The search covers 11 crystals that contain tungsten, looking for a Debye temperature of 414.16 K with a tolerance of 20.00 K. Each candidate is calculated separately with PBE in Quantum ESPRESSO 7.5.

Earlier calculations give the mean nearest-neighbour distance of each candidate, listed in the table below.

\begin{tabular}{lr}
\hline
candidate & mean nearest-neighbour distance (Å) \\
\hline
Ta2OsW (Heusler) & 2.779 \\
Rb2WBr6 (Fm-3m) & 2.823 \\
Rb2WCl6 (Fm-3m) & 2.658 \\
WPb2 (P6\_422) & 2.994 \\
WSn2 (P6\_422) & 2.924 \\
Rb2WI6 (Fm-3m) & 3.053 \\
WO3 (ReO3 type) & 1.911 \\
MgZnW2O8 (P2) & 1.891 \\
TaW (CsCl type) & 2.807 \\
WO3 (P6/mmm) & 1.918 \\
WO3 (P4/nmm) & 1.829 \\
\hline
\end{tabular}

Within crystals that contain tungsten, those with a larger mean nearest-neighbour distance have mostly shown a lower Debye temperature in earlier results, and the selection follows this rule. TaW comes first and gives 267.32 K. Since the result falls short of the target, the next choice is Rb2WCl6, whose mean nearest-neighbour distance of 2.658 Å is smaller. It yields 131.68 K. The result for Rb2WCl6 moved away from the target, against the rule of thumb, so the mean nearest-neighbour distance is not all that matters. The search continues. With the result below the target, the search moves to a smaller mean nearest-neighbour distance and takes MgZnW2O8 (1.891 Å), which gives 402.40 K. This is the crystal that matches 414.16 K, found after three runs.